The ionisation energy of Ga3InAs2P2 (Cm) as a function of thickness of a film with (010) faces: locating the target

We want the thickness of a film with (010) faces at which the ionisation energy of Ga3InAs2P2 (Cm) comes to 5.511 eV, give or take 0.004 eV, and we are finding it with HSE06@PBE in GPAW. Before these calculations, we relaxed all structures with PBEsol. Runs are only possible at 4, 6, 8 and 10 Å.

At 4 Å, the starting point, the result is 5.736 eV.

A value that is too high from the very end of the range narrows things down to one side. Our next run therefore used 6 Å, and it returned 5.520 eV.

Right direction, not far enough yet. Going on to 8 Å, we get 5.509 eV.

This meets the target: 8 Å gives 5.509 eV, after three runs.